Using SevenNet-0 in SevenNet 0.13.0, we calculate the transverse speed of sound of 12 crystals that contain sulfur one at a time until one comes to 2.00 km/s, within 0.04 km/s.

From earlier calculations, the candidates have these values of volume per atom:

| candidate | volume per atom (Å³) |
|---|---|
| Zn2GaAgS4 (I-42m) | 21.2 |
| Li4Ag4SO3 (Imm2) | 16.2 |
| Be3CdTe2S2 (Cmm2) | 21.2 |
| ScGa2InS6 (R3) | 20.3 |
| ZnBeS2 (R-3m) | 14.4 |
| La2CdS4 (spinel) | 29.5 |
| Zn2Be2SeS3 (P3m1) | 18.2 |
| Ti2SN2 (Cmc2_1) | 18.6 |
| Al2SeS (Pmn2_1) | 25.0 |
| Co4Se5S3 (R3) | 15.6 |
| Mg3ZnS2O2 (Cmmm) | 14.1 |
| Mg2SeS (R-3m) | 19.4 |

The choice is guided by what earlier results show for crystals that contain sulfur, namely that a larger volume per atom mostly comes with a lower transverse speed of sound.

The first candidate is Zn2GaAgS4, with a transverse speed of sound of 2.35 km/s. That is too high, so next we take a crystal with a larger volume per atom: Al2SeS, whose volume per atom is 25.0 Å³. It gives 2.03 km/s. This result is within the tolerance of the target value, so the search stops, having needed two runs.